Searching crystals of four elements for a wanted maximum zone-centre phonon frequency without LO shift

Which of 10 crystals of four elements has a maximum zone-centre phonon frequency without LO shift of 334.0 cm⁻¹, within 20.0 cm⁻¹? The maximum zone-centre phonon frequency without LO shift was calculated with PBE in VASP, one candidate at a time. The mean atomic mass of every candidate is already known and is listed below.

| candidate | mean atomic mass (u) |
|---|---|
| Cd5HgTe4Se2 (P3m1) | 119.25 |
| Li6AgBiO6 (R-3m) | 32.46 |
| Al2InSb2As (P3m1) | 81.20 |
| Mg2ZnCdO4 (P3m1) | 36.30 |
| K2InAuBr6 (Fm-3m) | 86.94 |
| Zn2Be2SeS3 (P3m1) | 40.49 |
| AlGaCu2O4 (P-3m1) | 35.97 |
| Zn3Sn2PbP6 (P-4m2) | 68.88 |
| BaMgTi2O6 (Pmm2) | 35.34 |
| Cd2SnSeS2 (P3m1) | 81.10 |

For crystals of four elements, previous calculations suggest a simple rule: where the mean atomic mass is higher, the maximum zone-centre phonon frequency without LO shift is mostly lower. The next candidate is picked accordingly. A first calculation for Cd5HgTe4Se2 yields a maximum zone-centre phonon frequency without LO shift of 178.4 cm⁻¹. That is too low, so a crystal with a lower mean atomic mass comes next: K2InAuBr6, with a mean atomic mass of 86.94 u. It gives 155.6 cm⁻¹. With K2InAuBr6 the value went the wrong way, contrary to the rule of thumb. Clearly the mean atomic mass does not decide everything, and the search goes on. Since the value is too low, the next candidate should have a lower mean atomic mass. That is Zn3Sn2PbP6, at 68.88 u, and it yields 339.0 cm⁻¹. This crystal is the one we were looking for, so the search stops here.